Tuning the volume per atom of CoNiPt2 (Cmmm) through the biaxial strain in the (010) plane

At which biaxial strain in the (010) plane does the volume per atom of CoNiPt2 (Cmmm) come to 12.82 Å³, within 0.01 Å³? Calculations with EAM in LAMMPS 22 Jul 2025 answer this. The data set covers -1, 0, +1 and +2 % and no intermediate settings.

A first calculation at -1 % yields 12.70 Å³. So far the result is too low, and stretching a crystal usually gives it more volume. This points to 0 % as the next setting. It gives 12.75 Å³.

Following a straight line through the last two points, the target should be reached near +1.4 %. At +1 %, the closest available setting, the result is 12.79 Å³. By a linear estimate from the last two runs, the target lies at about +1.8 %. Running at +2 %, the nearest available setting, gives 12.82 Å³. This is within the tolerance, so the search ends here.